GaInAs2 (Cm): which share of In replaced by Al gives a lattice parameter c of 7.336 Å, to within 0.020 Å? Calculations with MACE-MPA-0 in MACE should answer this. We are restricted to 0, 33.3, 66.7 and 100 %. Any other setting cannot be run.

First run at 33.3 %: 7.208 Å. The value is too low, but a single run gives no direction. Tried 66.7 % next and got 7.116 Å. Reversed direction after a step the wrong way. The run at 0 % gives 7.335 Å. Inside the tolerance, so search finished. Total: three runs.